This section finds the isotropic strain that gives CdGa2Se4 (I-4) a pressure of -1.3 GPa. The tolerance is 0.1 GPa. PBEsol calculations in the unnamed code are used. The choice of setting is limited to +0.75, +1.5, +2.25 and +3 %.

First run: +2.25 %, giving -2.1 GPa. The last result is too low, and compressing the lattice raises the pressure. The next setting is +0.75 %. It yields -0.8 GPa.

A straight line through the last two runs reaches the target at about +1.33 %. The nearest available setting is +1.5 %. It gives -1.5 GPa. Between +0.75 % and +1.5 % there is no further setting to try. Their results enclose -1.3 GPa, yet neither is within the tolerance. The closer one is +1.5 %, at -1.5 GPa. A linear estimate places the target near +1.29 %.